The question here is at which biaxial strain in the (0001) plane the mean nearest-neighbour distance of ZrTi3MoN5 (R3m) reaches 2.114 Å, within 0.001 Å. Calculations with PBEsol in VASP answer it. Since the calculations can only be done at -2.4, -1.6, -0.8 and 0 %, the question really comes down to which of these settings gets closest.

I started at 0 %, which gives 2.129 Å. The current result is too high, and stretching a crystal usually moves its atoms apart. Putting those two together, the next setting to try was -0.8 %. It gave 2.122 Å. The last two points, joined by a straight line, hit the target at about -1.71 %. The nearest setting to that is -1.6 %, which comes out at 2.115 Å. Since this is within the tolerance, the search is finished, with three runs in total.